Among 13 crystals of space group P-3m1, one with a formation energy of -0.424 eV/atom, within 0.100 eV/atom, is sought. Candidates are calculated one at a time with PBEsol in GPAW 26.7.0.

Known values of mean atomic mass for the candidates:

| candidate | mean atomic mass (u) |
|---|---|
| TiVN2 | 31.7 |
| TaMo2 | 124.3 |
| InAu3Sn4 | 147.6 |
| Mg4ZnHgO6 | 38.3 |
| Ce2SnO6 | 55.0 |
| Co3Ni2 | 58.8 |
| Ca3SeO2 | 38.5 |
| KNaBr2 | 55.5 |
| Ni2Pt3 | 140.5 |
| La2Al3Ga3Pd2Pt2 | 97.6 |
| Cs5RbCl6 | 80.2 |
| TiTa2 | 136.6 |
| CaBe2P2 | 24.0 |

For crystals of space group P-3m1, earlier results link a higher mean atomic mass to a higher formation energy in most cases, which guides the choice of candidate. Calculated first, Co3Ni2 gives 0.002 eV/atom. This is above the target. A candidate with a lower mean atomic mass should help, and Ca3SeO2 has one, at 38.5 u. Its result is -2.523 eV/atom. A straight line through the last two results puts the target at a mean atomic mass of about 55.4 u. Of the crystals left, KNaBr2 comes nearest (55.5 u), and it gives -1.743 eV/atom. After three runs, the search ends without a match. The mean atomic mass sought lies between 55.5 u and 58.8 u, and none of the remaining candidates has a value there. The nearest was Co3Ni2's, at 0.002 eV/atom.